Calculations with SevenNet-l3i5 in SevenNet 0.13.0 were used to find the pressure at which the volume per atom of Si3Ge (P3m1) is 19.5 Å³, within 0.1 Å³. Only 0, 2, 4 and 8 GPa can be run, and nothing in between.

At 0 GPa the result is 21.2 Å³.
The value so far is too high. Since pressure lowers the volume per atom, the next setting to try is 2 GPa, which gives 20.7 Å³.
From a linear estimate the target lies at about 6.8 GPa, so next is 8 GPa, the closest available. It gives 19.5 Å³.
This meets the target within the tolerance. Total: three runs.

The table below lists every run from this procedure in the order it was carried out.

<table>
<tr><th>pressure (GPa)</th><th>volume per atom (Å³)</th></tr>
<tr><td>0</td><td>21.2</td></tr>
<tr><td>2</td><td>20.7</td></tr>
<tr><td>8</td><td>19.5</td></tr>
</table>